# Searching over biaxial strain in the (0001) plane for a target mean nearest-neighbour distance in AgOsS3 (R3c)

For AgOsS3 (R3c), we look for the biaxial strain in the (0001) plane that gives a mean nearest-neighbour distance of 2.3634 Å (within 0.0020 Å). Calculations with PBE in VASP will tell us. The available settings are -2, -1, 0, +1 and +2 %. No values in between can be computed here.

We start at -1 %. The result is 2.3424 Å.
Physics tells us that stretching a crystal usually moves its atoms apart. The value is too low, so we step to 0 %. The result is 2.3525 Å.
A linear estimate gives about +1.1 %. We pick +1 %, the closest available setting. The run gives 2.3643 Å.
The result lies within the tolerance. The search is over after three runs.